## Finding a crystal with a target formation energy among crystals that contain niobium

Which of the 9 crystals that contain niobium has a formation energy within 0.0400 eV/atom of -1.0038 eV/atom? I calculated the candidates in turn with PET-MAD-S 1.6, using UPET 0.3.1.

Listed here is the mean nearest-neighbour distance of each candidate, as obtained in earlier calculations.

```
candidate   structure  mean nearest-neighbour distance (Å)
ZrNb2N3          P2/m                                 2.22
NbWSiC           P3m1                                 2.31
Hf2NbVN4        P-6m2                                 2.18
Nb6AlIn          Pm-3                                 2.66
Nb8C3N5          Pmmm                                 2.19
NbBiSe4          Cmmm                                 2.62
ZrTa2NbSi2       Fmm2                                 2.63
Nb4AsN3            C2                                 2.28
TaNb2N3            Cm                                 2.22
```

As a guide, earlier results for crystals that contain niobium suggest that a larger mean nearest-neighbour distance usually goes with a higher formation energy, and candidates are chosen on that basis. Starting with Hf2NbVN4, the result is -1.5749 eV/atom. That is too low, so the next candidate should have a larger mean nearest-neighbour distance: NbWSiC, at 2.31 Å. It gave -0.2871 eV/atom. Since the result is above the target, I chose a crystal with a smaller mean nearest-neighbour distance, namely Nb8C3N5 (2.19 Å), which gave -0.9955 eV/atom. With this result, the crystal sought has been found, after three runs.